Among 10 films that contain oxygen, we seek one with an ionisation energy of 6.576 eV ± 0.100 eV, computing candidates in turn with PBE+U using SIESTA. The calculations use structures previously relaxed with PBE.

Earlier calculations give the band gap of each candidate:

| candidate | crystal structure | film | band gap (eV) |
|---|---|---|---|
| Li2VO3(010) | Cc | 8.5 Å | 1.2 |
| NaCuO2(100) | C2/m | 8.6 Å | 0.7 |
| HfTiO4(100) | I-4m2 | 7.8 Å | 3.4 |
| MgTiO3(100) | C2/m | 12.7 Å | 3.6 |
| Sr2HfTiO6(100) | I4/m | 5.7 Å | 3.8 |
| MgCoO2(100) | Pmn2_1 | 9.8 Å | 1.4 |
| TiGe2O6(001) | C2 | 17.6 Å | 3.9 |
| ZrTiO4(100) | Pmn2_1 | 3.9 Å | 4.3 |
| V2Mn2O7(110) | C2/m | 5.1 Å | 2.2 |
| TiZnO3(010) | Pna2_1 | 7.6 Å | 3.2 |

Earlier results show that films that contain oxygen with a larger band gap mostly have a higher ionisation energy. The selection follows this trend.

The calculation begins with TiGe2O6(001) and yields 8.019 eV. To lower the result, the next candidate has a smaller band gap: V2Mn2O7(110) at 2.2 eV, yielding 6.502 eV. V2Mn2O7(110) satisfies the target of 6.576 eV, giving 6.502 eV.